## Matching a desired formation energy within crystals of space group Cmcm that contain bismuth

Among 9 crystals of space group Cmcm that contain bismuth, we look for one with a formation energy of -0.30 eV/atom within 0.07 eV/atom. The formation energy is calculated for one candidate at a time with PBE in GPAW.

Below, each candidate is listed with its known mean atomic mass.

```
candidate	mean atomic mass (u)
SrCuBiS3	76.1
Li2AgBi	82.7
Cs2LiBi	120.4
FeBi	132.4
SrBiClO2	72.8
Cs2AgBi	145.7
SrBiBrO2	81.7
Ba4BiP	131.5
Ba4BiAs	138.9
```

For crystals of space group Cmcm that contain bismuth, earlier results link the mean atomic mass to the formation energy. Those with a higher mean atomic mass mostly have a higher formation energy. The search makes use of this trend.

Candidate 1 is FeBi. Its formation energy is 0.39 eV/atom.

The value lies above the target. The next choice is Li2AgBi, with a lower mean atomic mass of 82.7 u. It gives -0.34 eV/atom.

This crystal meets the target within the tolerance. The search is complete.